Here is how I found the biaxial strain in the (0001) plane at which Ti5Ge3 (P6_3/mcm) has a volume per atom of 15.9 Å³, to within 0.1 Å³. All runs were done with PBEsol in GPAW. Bear in mind that the calculations can be set up at -2, -1, 0, +1 and +2 % and at no other settings.

I started at 0 % and got 15.7 Å³. The value so far was too low, and since stretching a crystal usually gives it more volume, the next setting had to lie on the side that corrects this. I chose +2 %, which gave 16.2 Å³. A straight line through the last two runs reaches the target at about +0.8 %, and the nearest setting available is +1 %, which gave 15.9 Å³. Since this lies within the tolerance, the search was complete after three runs.